The question is at which biaxial strain in the (0001) plane the mean nearest-neighbour distance of Zn4GaInO7 (P6_3/mmc) comes to 1.994 Å to within 0.001 Å. It is answered by calculations with PBE in the unnamed plane-wave code. Calculations can be carried out at the following settings only: -2.4, -1.2, 0, +1.2 and +2.4 %.

The first run is made at +1.2 % and gives 1.998 Å.

The current result is too high. It is known that stretching a crystal usually moves its atoms apart, so the search moves to -1.2 %, where the value is 1.994 Å. That lies within the tolerance, and no further runs are needed.